Finding the biaxial strain in its plane at which Pt4SeS7 (single layer) reaches a target minimum direct gap

Question: what biaxial strain in its plane gives Pt4SeS7 (single layer) a minimum direct gap of 1.88 eV, within 0.01 eV? The runs below use PBE as implemented in PySCF. Structures had been relaxed with r2SCAN prior to these runs. Runs are available at 0, +0.5, +1 and +2 % and at no other settings.

Run one, at 0 %: 1.91 eV. My first run used the setting at one end of the range, and its result came out too high. That leaves only settings on one side, so I ran +1 % next, which gives 1.83 eV.

Fitting a straight line to the last two runs, I expect the target near +0.38 %. The run at +0.5 %, the nearest option, gives 1.87 eV. It matches the target of 1.88 eV within the tolerance. Search complete.